The question is which strain along [111] under uniaxial stress gives YRh3C (Pm-3m) a density of 9.26 g/cm³, to within 0.01 g/cm³, and it is answered by PBE calculations in the unnamed code. Calculations are available only at -1.5, 0, +1.5 and +3 %, so the answer has to be chosen from among these settings.

A first calculation at 0 % yields 9.37 g/cm³.

We know that stretching a crystal usually lowers its density. With the value so far too high, this tells us to continue with +3 %, and that run yields 9.26 g/cm³. With this result inside the tolerance, the search is finished.